Finding the share of Ge replaced by Si at which Ge (diamond) reaches a set mean nearest-neighbour distance

Question: which share of Ge replaced by Si gives Ge (diamond) a mean nearest-neighbour distance of 2.3645 Å, within 0.0060 Å? It is answered by runs with PBE in Quantum ESPRESSO. The setting must be one of 0, 12.5, 50, 75 and 100 %, as no other runs are possible.

Starting at 50 %, the result is 2.4228 Å.

Since the value is too high and a single run gives no direction, a second run follows at 75 %, with 2.3857 Å.

A straight line through the last two runs reaches the target at about 89 %. The nearest available setting is 100 %, which gives 2.3676 Å.

Since this lies within the tolerance of the target value, no further runs are needed.